## Finding the pressure at which AlB3P2N2 (P3m1) reaches a target lattice parameter c

Calculations with PBE+D3(BJ) in Quantum ESPRESSO are used to locate the pressure at which AlB3P2N2 (P3m1) has a lattice parameter c of 12.231 Å, within 0.005 Å. Calculations are available only at 0, 0.5, 1 and 1.5 GPa.

The initial run is made at 0 GPa and gives 12.293 Å. So far the value is too high. It is known that pressure usually shortens the lattice parameters. The next run accordingly used 1 GPa and obtained 12.228 Å.

The result is close enough to 12.231 Å to lie within the tolerance, so the search stops here. An interpolation between the calculated points puts exactly 12.231 Å at about 0.954 GPa.